Band gap search among crystals with the spinel structure that contain oxygen

Candidates: 12 crystals with the spinel structure that contain oxygen. Target band gap 5.07 eV ± 0.10 eV. One calculation per candidate, HSE06, VASP 6.6.1. Crystal structures were relaxed with PBEsol before these calculations.

Table of candidates with mean atomic mass, known in advance:

```
candidate  mean atomic mass (u)
Mg2SiO4                      20
MgGa2O4                      33
Sc2ZnO4                      31
ZnNi2O4                      35
MgSc2O4                      25
ZnAl2O4                      26
Mg2GeO4                      26
CdRh2O4                      55
ZnRh2O4                      48
CdAl2O4                      33
ZnGa2O4                      38
ZnIn2O4                      51
```

Previous results for crystals with the spinel structure that contain oxygen: higher mean atomic mass, mostly smaller band gap. Used to order the candidates.

First candidate: ZnGa2O4. Band gap: 4.33 eV.

This is too low, so the next candidate has a lower mean atomic mass: MgGa2O4, with 33 u. It gives 5.06 eV.

Accepted as the crystal looked for. Total: two runs.